The aim is the pressure that brings the volume per atom of LaScAl2O6 (P4/mmm) to 10.129 Å³ within 0.030 Å³. The calculations use PET-OMat-S in UPET 0.3.1. Calculations are available only at 0, 5, 10 and 15 GPa.

The first run, at 0 GPa, gives 10.379 Å³. The value so far is too high. Since pressure lowers the volume per atom, the next run used 10 GPa, which gave 9.913 Å³. Drawing a straight line through the last two results gives about 5.4 GPa for the target. At 5 GPa, the nearest setting available, the result is 10.132 Å³. With this, the search for 10.129 Å³ is complete after three runs.

For reference, the table gives all runs in the sequence in which they were performed.

```
pressure (GPa)  volume per atom (Å³)
0                             10.379
10                             9.913
5                             10.132
```